Using vdW-DF-C09 in SIESTA, we seek the strain along [0001] under uniaxial stress for which the minimum direct gap of Sc3In2N5 (R-3m) comes to 1.238 eV, allowing a tolerance of 0.009 eV. Before these calculations, the structures had been relaxed with PBEsol. Because the runs could be performed only at -2, -1, 0, +1 and +2 %, the search for the wanted value is restricted to these settings.

The first run, at 0 %, gives 1.199 eV. That value falls short of the target, but one run alone does not tell which way to move, so we add a run at +1 %, which gives 1.154 eV. Following a linear estimate of about −0.9 % from the last two runs, we take the closest available setting, −1 %, which gives 1.244 eV. This meets the target of 1.238 eV within the tolerance, and the search stops.